We search 10 crystals of two elements for a minimum direct gap of 1.5 eV, within 0.2 eV, calculating one candidate at a time with optB88-vdW in VASP. The structures used here had first been relaxed with PBEsol. Below, the mean atomic mass is listed for each candidate. These values are already known.

```
candidate,mean atomic mass (u)
TiO2 (P2_1/c),27
B2Te5 (I4/m),94
InF3 (R-3c),43
Al2O3 (C2/m),20
PbSe (rock salt),143
SiGe5 (P3m1),65
Si5Ge (C2/m),36
HfO2 (P2_1/c),70
ZrO2 (Pnma),41
CdSe (wurtzite),96
```

For crystals of two elements, previous calculations show a trend: as the mean atomic mass rises, the minimum direct gap mostly falls. A higher mean atomic mass therefore suggests a smaller minimum direct gap.

Starting with PbSe, we obtain a minimum direct gap of 0.3 eV. To raise the result, we choose CdSe, whose mean atomic mass of 96 u is lower. The calculation gives 0.5 eV. Too low. The next candidate should have a lower mean atomic mass, so we take HfO2 (70 u). Its result is 4.1 eV. A straight line through the last two results puts the target at a mean atomic mass of about 89 u. Of the remaining candidates, B2Te5 comes nearest, with 94 u, and it gives 0.9 eV. No crystal meeting the condition was found in four runs. Taken together with the guiding rule, the results narrow the wanted mean atomic mass to the interval between 70 u and 94 u. The untried candidates all lie outside it, so the search ends. The closest value obtained was 0.9 eV, for B2Te5.